## Screening crystals of space group C2/m by formation energy

Task: find, among 10 crystals of space group C2/m, a crystal whose formation energy is −0.872 eV/atom (tolerance 0.080 eV/atom). Method: PBE+D3(BJ), program: CP2K 2026.2, one candidate per run.

The table gives the volume per atom of the candidates, taken from earlier calculations.

\begin{tabular}{lr}
\hline
candidate & volume per atom (Å³) \\
\hline
CsLuS2O8 & 18.34 \\
InSbTe3 & 31.25 \\
GeSn2Se6 & 24.51 \\
InSbS3 & 22.78 \\
Al3Ag & 16.10 \\
Bi2Sb2Te3S3 & 28.97 \\
Li2MgGeO4 & 8.96 \\
LiBiCl4 & 25.45 \\
ZnSiO3 & 9.62 \\
InSbSe3 & 25.77 \\
\hline
\end{tabular}

The choice is guided by earlier results for crystals of space group C2/m: in these, a larger volume per atom mostly comes with a higher formation energy.

Al3Ag is calculated first and gives 0.004 eV/atom. Too high. Next is a crystal with a smaller volume per atom, namely Li2MgGeO4 (8.96 Å³), which gives −2.168 eV/atom. Too low, so a larger volume per atom is chosen: ZnSiO3, at 9.62 Å³. Result: −2.104 eV/atom. The search ends without a match. From the results so far and the rule that guided the search, the wanted crystal should have a volume per atom between 9.62 Å³ and 16.10 Å³, but none of the untried candidates falls in that interval. The closest result was that of Al3Ag, at 0.004 eV/atom.